## A screen of point defects in crystals that contain tin by defect formation energy

Here the question is which of 10 point defects in crystals that contain tin gives a defect formation energy of 6.42 eV. A deviation of 0.30 eV is allowed. The defect formation energy is calculated candidate by candidate, using PET-OMat-S+D3(BJ) in UPET 0.3.1. Earlier calculations give the outward shift of the neighbours of each candidate. The table lists them.

| candidate | crystal structure | defect | mean outward shift of neighbours (Å) |
|---|---|---|---|
| Sn3N4 | Fd-3m | Sn vacancy (6-fold site), cell of 27 atoms | 0.161 |
| ZrSn4S10 | P-3m1 | S vacancy (site 3 of 5), cell of 44 atoms | 0.045 |
| SnPb2I6 | P-3m1 | Sn vacancy, cell of 35 atoms | −0.038 |
| ZrSnSe2S2 | P3m1 | Se-on-S antisite (next to 3 Zr), cell of 24 atoms | 0.030 |
| HfSnS4 | Imma | Hf-on-Sn antisite, cell of 24 atoms | −0.038 |
| Hf2Sn2SeS7 | Cm | Hf vacancy, cell of 23 atoms | 0.041 |
| ZrSnSeS3 | P3m1 | S-on-Se antisite, cell of 24 atoms | −0.027 |
| Si7SnC8 | Pm | Si vacancy (site 5 of 7), cell of 31 atoms | 0.294 |
| Si2SnC3 | Cm | Sn vacancy (site 2 of 2), cell of 23 atoms | 0.016 |
| Sn4Se7S | Pm | Sn vacancy (site 1 of 4), cell of 23 atoms | −0.402 |

Earlier results cover point defects in crystals that contain tin. In them, the defect formation energy is mostly higher where the outward shift of the neighbours is larger. This helps decide which candidate to try.

Start with the Hf-on-Sn antisite in HfSnS4. The calculation gives −3.60 eV.

This lies below the target. A larger outward shift of the neighbours should help. The Si vacancy in Si7SnC8 is taken next, with an outward shift of the neighbours of 0.294 Å. The result is 6.53 eV.

This crystal meets the target of 6.42 eV. The search is complete.